This entry searches 12 crystals of three elements for one with an effective electron mass of 0.409 mₑ, allowing 0.030 mₑ. I calculate candidates in turn with PBEsol, using GPAW 26.7.0.

Earlier calculations already give the minimum direct gap for every candidate. These values are collected in the following table.

```
candidate                  minimum direct gap (eV)
CdPbSe2 (P3m1)                                1.51
AgBiF4 (Pmn2_1)                               2.11
Cd6SeS5 (Cm)                                  0.90
Al2HgS4 (spinel)                              1.40
Ti3GeO8 (P2/m)                                1.59
ZnCd3F8 (Cmmm)                                2.71
YVO4 (I4_1/amd)                               2.88
CaMgS2 (P4/mmm)                               2.28
RbInH4 (I-4m2)                                3.18
GaIn3S6 (R3)                                  0.63
BaSeS (Cc)                                    0.99
KPbBr3 (cubic perovskite)                     1.36
```

The choice is guided by earlier results for crystals of three elements. In these, crystals with a larger minimum direct gap mostly also have a larger effective electron mass. First candidate: CaMgS2, with an effective electron mass of 0.334 mₑ. Since the value is too low, a larger minimum direct gap is needed. ZnCd3F8 has 2.71 eV and gives 0.421 mₑ. This is the crystal that was looked for, so the search ends here.